Locating a crystal of a given shear modulus among crystals of the Cu3Au type

Which of 12 crystals of the Cu3Au type reaches a shear modulus of 184 GPa within 6 GPa? We answer this by calculating each candidate in turn with PET-OMAD-S in UPET.

From earlier calculations, the volume per atom of each candidate is known:

| candidate | volume per atom (Å³) |
|---|---|
| ZrPt3 | 15.936 |
| Pd3Pb | 16.480 |
| LiIn3 | 22.375 |
| Al3Cu | 14.707 |
| AgIr3 | 14.612 |
| TiPd3 | 14.456 |
| InAg3 | 17.755 |
| PdRh3 | 13.733 |
| LiPt3 | 13.981 |
| HgPd3 | 15.655 |
| AgRh3 | 14.183 |
| PtRu3 | 13.705 |

Earlier work on crystals of the Cu3Au type shows the shear modulus mostly falling as the volume per atom rises, so candidates with a larger volume per atom are expected to have a lower shear modulus.

The first candidate is InAg3, and its shear modulus comes out as 21 GPa.

Too low. The next candidate, PtRu3, has a smaller volume per atom (13.705 Å³) and yields 202 GPa.

A linear estimate from the last two results suggests a volume per atom of about 14.108 Å³. Among those left, AgRh3 is closest with 14.183 Å³. Its result is 99 GPa.

The value falls short, so we move to PdRh3, with a smaller volume per atom of 13.733 Å³. It returns 131 GPa.

After four runs, the search ends without a match. The results so far and the search rule place the volume per atom of the wanted crystal between 13.705 Å³ and 13.733 Å³, yet none of the untried candidates falls in that range. The closest result belongs to PtRu3, at 202 GPa.